Finding the strain along [001] under uniaxial stress that gives ZrSnS4 (P2/m) the uniaxial stress we want

Suppose we want the uniaxial stress of ZrSnS4 (P2/m) to be -2.046 GPa, give or take 0.200 GPa. What strain along [001] under uniaxial stress is needed? Calculations with LDA, using CP2K 2026.2, will tell us. Each calculation has to use one of the settings listed here: -2, -1, +1 and +2 %.

The first run, at +1 %, gives 1.038 GPa. So far the value is too high. Since more stretching needs more tensile stress, the next setting to try is -1 %, which gives -1.071 GPa.

The last two runs define a straight line, which crosses the target near -1.9 %. The closest setting on offer is -2 %. It gives -1.974 GPa. The result is close enough to the target value of -2.046 GPa, so no further runs are needed.